The task is to find the pressure at which Zn2SeS (R3m) has a lattice parameter c of 19.20 Å, within 0.01 Å, using PBE calculations in SIESTA. Not every setting is open to calculation. Runs can be carried out at 0, 1, 2 and 3 GPa only.

To begin with, a calculation at 0 GPa yields 19.38 Å.

The result so far is too high, and physics points the way: pressure usually shortens the lattice parameters. Moving accordingly to 1 GPa gives 19.29 Å.

Drawing a straight line through the last two results points to roughly 2.0 GPa. The closest setting on offer, 2 GPa, yields 19.20 Å.

That is within the tolerance, so the search ends after three runs.